Our task is to find, among 10 films with (11-20) faces, a crystal whose surface energy is 0.90 J/m², within 0.10 J/m². We use PBEsol in Quantum ESPRESSO and calculate one candidate after another.

Each candidate's mean nearest-neighbour distance is known from earlier calculations, as shown in this table:

```
candidate	crystal structure	film	mean nearest-neighbour distance (Å)
MgPbSeS(11-20)	R3m	8.0 Å	2.55
MgCd2S3(11-20)	P3m1	4.1 Å	2.41
ZnCdO2(11-20)	P3m1	6.8 Å	1.96
MnTe(11-20)	wurtzite	4.4 Å	2.66
Al3CoCu(11-20)	P3m1	6.1 Å	2.40
Nb2CN(11-20)	P-6m2	7.4 Å	2.13
NiCuSb2(11-20)	P-3m1	8.1 Å	2.50
Al3Ni(11-20)	R-3m	8.5 Å	2.47
ZrBeB(11-20)	P-6m2	8.5 Å	2.08
Zr2CS(11-20)	P6_3/mmc	5.1 Å	2.32
```

Earlier results for films with (11-20) faces show that those with a larger mean nearest-neighbour distance mostly have a lower surface energy. We use this to guide our choice.

First we calculate Zr2CS(11-20) and get a surface energy of 2.43 J/m². The value is above the target. We move to a larger mean nearest-neighbour distance and pick MnTe(11-20), with 2.66 Å, which gives 0.34 J/m². With a straight line through the last two results, the target should be at a mean nearest-neighbour distance of about 2.57 Å. Nearest to that among the rest is MgPbSeS(11-20), at 2.55 Å, which gives 0.47 J/m². The value is below the target. We move to a smaller mean nearest-neighbour distance and pick Al3Ni(11-20), with 2.47 Å, which gives 1.43 J/m². A straight line through the last two results puts the target at a mean nearest-neighbour distance of about 2.51 Å. Of the crystals left, NiCuSb2(11-20) comes nearest, with 2.50 Å, and it gives 0.95 J/m². That is the crystal we wanted. The search ends here.